Search over biaxial strain in the (110) plane for the wanted density of Ir (fcc)

The question for Ir (fcc) is at which biaxial strain in the (110) plane its density reaches 23.818 g/cm³, within 0.100 g/cm³. We are answering it with rMS-RPBEl calculations in VASP. Only -3, -1.5, 0, +1.5 and +3 % are open to us as settings for the runs.

The first run, at 0 %, gives 22.823 g/cm³. Our current value is too low, and stretching a crystal usually lowers its density. That tells us which side to search, so the next setting was -1.5 %, giving 23.313 g/cm³. From the last two points, a straight line hits the target at roughly -3.0 %. The closest setting on offer is -3 %, with a result of 23.780 g/cm³. That result falls inside the tolerance, which completes the search.